The goal is a Fermi velocity of 4.50 ×10⁵ m/s for GaAgRe2 (P4/mmm), with a tolerance of 0.01 ×10⁵ m/s, and the setting we vary is the pressure. Each run is a PBE calculation in FLEUR MaX-R8.1. One thing to keep in mind: the structures were relaxed beforehand with a different method, r2SCAN. We can only run the calculation at a fixed set of settings, namely 0, 2, 4 and 8 GPa.

Our first setting is 0 GPa, and it gives 4.37 ×10⁵ m/s. So the opening run was at the edge of the range, and it gave too low a value. There is no room to go further out, which means every remaining candidate is on one side. We take 4 GPa next and get 4.43 ×10⁵ m/s.

A linear estimate from the last two points puts the target near 8.7 GPa. So we go to 8 GPa, the closest available setting, and get 4.51 ×10⁵ m/s. That is within the tolerance, so the search ends here, after three runs.